### Determination of the number of layers at which MoTe2 (P6_3/mmc) attains a specified band gap

For MoTe2 (P6_3/mmc), runs with LDA in CP2K were used to locate the number of layers that gives a band gap of 1.174 eV ± 0.020 eV. Calculations are available only at the following settings: 1, 2, 3 and 4 layers.

The search begins at 2 layers, where the result is 0.914 eV. As the result falls short of the target and its dependence is not yet known, a further run is made at 4 layers. It gives 0.748 eV. The last step went the wrong way. A run on the other side, at 1 layer, gives 1.161 eV. This value lies within the tolerance of the target, and the search stops after three runs.

The runs described above are listed in the table below in the order in which they were carried out.

<table>
<tr><th>layers</th><th>band gap (eV)</th></tr>
<tr><td>2</td><td>0.914</td></tr>
<tr><td>4</td><td>0.748</td></tr>
<tr><td>1</td><td>1.161</td></tr>
</table>